The aim is to find the biaxial strain in the (11-20) plane at which the mean nearest-neighbour distance of Al2GaN3 (P3m1) reaches 1.919 Å within 0.002 Å. Each run uses PBEsol in VASP. Only the settings -1, 0, +1 and +2 % are available for calculation.

Starting at +1 %, the result is 1.911 Å. The search has so far given a value that is too low. We used the fact that stretching a crystal usually moves its atoms apart to choose the next setting. That setting is +2 %. The result is 1.919 Å. The deviation from 1.919 Å is within the tolerance. In total, the search took two runs.